We ask at which biaxial strain in the (0001) plane the density of PtRu3 (P-6m2) reaches 15.218 g/cm³, within 0.010 g/cm³, and answer this with PBEsol calculations in VASP 6.6.1. Runs are available at -1.5, -1, -0.5 and 0 % and at no other settings.

The first run, at 0 %, gives 15.031 g/cm³. The value so far is too low. Since stretching a crystal usually lowers its density, the next run moved to -0.5 %, which gave 15.127 g/cm³. The linear estimate based on the last two runs is about -0.97 %. Running at -1 %, the nearest setting on offer, gives 15.223 g/cm³. This meets the target of 15.218 g/cm³ within the tolerance, which concludes the search.